## On the biaxial strain in the (0001) plane required for a given minimum optical phonon frequency of Y (hcp)

Which biaxial strain in the (0001) plane brings the minimum optical phonon frequency of Y (hcp) to 77.5 cm⁻¹, within 0.5 cm⁻¹? Calculations with PET-OMat-S in UPET 0.3.1 can answer this. Runs are possible at -1.2, 0, +1.2 and +2.4 % and at no other settings.

At -1.2 %, the calculation gives 74.7 cm⁻¹.

Since the starting point was an extreme setting and the result was too low, the search can only move in one direction. The next candidate is 0 %, and it yields 77.2 cm⁻¹.

With the result inside the tolerance, the search stops at this point.